We calculate the maximum zone-centre phonon frequency without LO shift of 13 crystals that contain nitrogen one after another, with PET-OMat-S in UPET, until one lands within 10 cm⁻¹ of 596 cm⁻¹. The mean nearest-neighbour distance of each candidate is known from earlier calculations and appears below.

| candidate | structure | mean nearest-neighbour distance (Å) |
|---|---|---|
| Y2Ga3N5 | I4/mmm | 2.05 |
| ZrHf3N4 | C2/m | 2.26 |
| ZrHf4NbN6 | P3m1 | 2.25 |
| Si9Ge3N16 | P1 | 1.75 |
| Sc3AlInN5 | Imm2 | 2.19 |
| In8As3N5 | Pm | 2.28 |
| Ta2Nb3CN4 | I4/mmm | 2.19 |
| Sc2Ga2InN5 | R-3m | 2.22 |
| MgHg2N2 | I4/mcm | 2.32 |
| Al2GaAsN2 | I-4m2 | 2.04 |
| La2AsN | P3m1 | 2.55 |
| Mn6Cd2CN | P4/mmm | 2.16 |
| V3Mo2N5 | R-3m | 2.08 |

In crystals that contain nitrogen, a larger mean nearest-neighbour distance usually comes with a lower maximum zone-centre phonon frequency without LO shift, according to earlier results. The search relies on this.

For Sc3AlInN5, the first candidate, the calculation gives 662 cm⁻¹. The value is too high. Next comes In8As3N5, with a larger mean nearest-neighbour distance of 2.28 Å, and it gives 488 cm⁻¹. A linear estimate points to a mean nearest-neighbour distance of roughly 2.22 Å. The closest remaining candidate is Sc2Ga2InN5, with 2.22 Å. It yields 632 cm⁻¹. The last two results, joined by a straight line, call for a mean nearest-neighbour distance near 2.24 Å. Among the candidates left, ZrHf4NbN6 at 2.25 Å comes nearest and gives 533 cm⁻¹. The search ends without a match. The results so far and the search rule place the wanted crystal at a mean nearest-neighbour distance between 2.22 Å and 2.25 Å, but no untried candidate falls in that range. The closest result is that of Sc2Ga2InN5, at 632 cm⁻¹.